Finding the biaxial strain in the (11-20) plane that gives Ta2Al3C4 (P6_3/mmc) a target strain normal to the plane

At which biaxial strain in the (11-20) plane does the strain normal to the plane of Ta2Al3C4 (P6_3/mmc) come to 1.643 %, within 0.100 %? Calculations with MACE-MPA-0 in MACE 0.3.16 answer the question. For this question, the data set offers runs at -2, -1, +1 and +2 % and nowhere else.

We start at +1 % and obtain -0.704 %. So far the result is too low. Because a crystal that is stretched in a plane usually gets thinner across it, the next run uses -1 % and obtains 0.757 %. A straight line through the two latest runs hits the target at roughly -2.2 %. At -2 %, the nearest available setting, the result is 1.601 %. This lies within the tolerance, so the search stops.